**Which biaxial strain in the (0001) plane gives AlN (wurtzite) the density I wanted**

At what biaxial strain in the (0001) plane does AlN (wurtzite) reach a density of 3.46 g/cm³, within 0.01 g/cm³? I worked it out with LDA calculations in CP2K 2026.2. My runs are limited to -2, -1, 0, +1 and +2 %, with nothing in between.

My first run was at −1 %, which gives 3.40 g/cm³.

The result so far is too low, and stretching a crystal usually lowers its density. That points to −2 %, and the run there gave 3.46 g/cm³. Since this is within the tolerance, I ended the search here.